This search asks which strain along [100] under uniaxial stress gives Al3B5N8 (Cm) a uniaxial stress of 7.6 GPa, to within 0.9 GPa. Each step is a PBEsol calculation in Quantum ESPRESSO 7.5. Each candidate setting must come from this list: -2, -1, +1 and +2 %.

At +2 %, the calculation returns 9.7 GPa.

The current value is too high. It is known that more stretching needs more tensile stress, so the search shifts to +1 % and finds 5.0 GPa. Neither +1 % nor +2 % hits the target within the tolerance, although these neighbouring settings bracket 7.6 GPa. The closest result belongs to +2 %, at 9.7 GPa. Drawing a straight line between the two gives an estimate of about +1.6 % for where the target lies.